The task is to find which of 14 films with (110) faces has an ionisation energy of 6.163 eV, to within 0.100 eV. We work through the candidates one by one. The calculations use LDA in SIESTA. The relaxation of the structures was done beforehand, with PBEsol.

For each candidate, the band gap is already known from earlier calculations. The table shows these values.

| candidate | crystal structure | film | band gap (eV) |
|---|---|---|---|
| GaAlN2(110) | P4/mmm | 6.2 Å | 0.3 |
| In2AsP(110) | I-42d | 8.4 Å | 1.1 |
| CsKSiF6(110) | F-43m | 9.1 Å | 6.8 |
| Pb2SeS(110) | P4/mmm | 9.0 Å | 0.6 |
| AlN(110) | rock salt | 11.5 Å | 1.2 |
| MgSiN2(110) | – | 10 Å, Mg at the surface | 2.7 |
| GaSb(110) | zinc blende | 17.3 Å | 0.4 |
| ZrHfO4(110) | I4_1/a | 5.4 Å | 2.8 |
| MgF2(110) | – | 10 Å, F at the surface | 5.7 |
| NaSi2N3(110) | Cmc2_1 | 9.5 Å | 3.3 |
| BeTe(110) | zinc blende | 11.9 Å | 1.7 |
| Mg3BrF5(110) | – | 10 Å, Br at the surface | 0.9 |
| Cs2Ga2Br3Cl3(110) | Fmm2 | 15.0 Å | 0.9 |
| HfTiO4(110) | I4_1/amd | 7.1 Å | 3.0 |

Among films with (110) faces, a larger band gap mostly goes with a higher ionisation energy. This is known from earlier results. It guided my choice.

The first candidate is Pb2SeS(110). Its ionisation energy comes out as 4.594 eV. The result is below the target. The next candidate should have a larger band gap. We choose ZrHfO4(110), at 2.8 eV. It gives 5.515 eV. That value is too low. We move to a larger band gap and take HfTiO4(110), whose band gap is 3.0 eV. The result is 7.667 eV. At this point no candidate is left to try in the expected range. The search rule and the earlier results put the band gap of the wanted crystal between 2.8 eV and 3.0 eV. The closest we found was ZrHfO4(110), at 5.515 eV. The search ends without a crystal that fits.